## Search over strain along [100] under uniaxial stress for a target transverse strain in Pb2TeS (P4/mmm)

The aim here is to find the strain along [100] under uniaxial stress at which the transverse strain of Pb2TeS (P4/mmm) reaches 0.25 % within 0.04 %, using PBE calculations in VASP. Runs are available at -1.5, -0.75, +0.75 and +1.5 % and at no other settings, which means the setting in question can only be one of these.

At -1.5 %, the first value obtained is 0.45 %. It is known that a crystal that is stretched in one direction usually shrinks across it. With the current value too high, this pointed the search toward -0.75 %, and the run there gave 0.23 %.

That is close enough to 0.25 % to fall within the tolerance, and no further runs were needed. By interpolation between the runs, exactly 0.25 % would fall at about -0.818 %.